At which strain along [100] under uniaxial stress does the density of Ga5InAs3P3 (Pm) come to 4.642 g/cm³, within 0.005 g/cm³? This is found out here by a series of calculations with GFN1-xTB, carried out in tblite. The choice of settings is limited, since a run can be set up only at -4.5, -3, -1.5 and 0 %.

First, the calculation is run at 0 %, giving 4.611 g/cm³. A value that is too low has been obtained. As stretching a crystal usually lowers its density, the next run is made at -3 %. This run yields 4.675 g/cm³. By a linear estimate through the last two points, about -1.5 % would be needed. The run is therefore made at -1.5 %, the nearest available setting, and gives 4.642 g/cm³. This is within the tolerance, so the search is complete.